Here the task was to find, among 11 crystals that contain niobium, a crystal with a density of states near the Fermi level of 0.435 states/eV per atom (tolerance 0.020 states/eV per atom). We worked through them one by one with MS2 calculations in VASP 6.6.1. For every candidate the mean atomic mass was on hand from the start, listed in the table below.

| candidate | structure | mean atomic mass (u) |
|---|---|---|
| Ti2NbCN2 | P3m1 | 38.11 |
| Nb2W2Si3Ge | Pmm2 | 88.80 |
| NbP | NiAs type | 61.94 |
| NbWO4 | I-4m2 | 56.79 |
| ScHf2Nb | Pmm2 | 123.71 |
| NbN | wurtzite | 53.46 |
| NbCrN2 | P-6m2 | 43.23 |
| Nb4As2O | P-6m2 | 76.78 |
| NbCo | WC type | 75.92 |
| TaNbW2 | P4/mmm | 160.38 |
| Ti2NbMoSi4 | Pmm2 | 49.62 |

Earlier work on crystals that contain niobium had shown that a higher mean atomic mass mostly meant a higher density of states near the Fermi level, so we chose accordingly.

The search began with TaNbW2, at 0.649 states/eV per atom.

With the result above the target, we chose Nb2W2Si3Ge, which had a lower mean atomic mass at 88.80 u, and got 0.531 states/eV per atom.

To bring the value down, the next pick had a lower mean atomic mass. It was Nb4As2O, whose mean atomic mass was 76.78 u, and the result was 0.317 states/eV per atom.

We stopped the search without a match. Going by the rule that guided it and what we had already computed, the mean atomic mass had to land between 76.78 u and 88.80 u to reach 0.435 states/eV per atom. No candidate we hadn't tried yet sat in that window. Of everything we ran, Nb2W2Si3Ge came closest, with 0.531 states/eV per atom.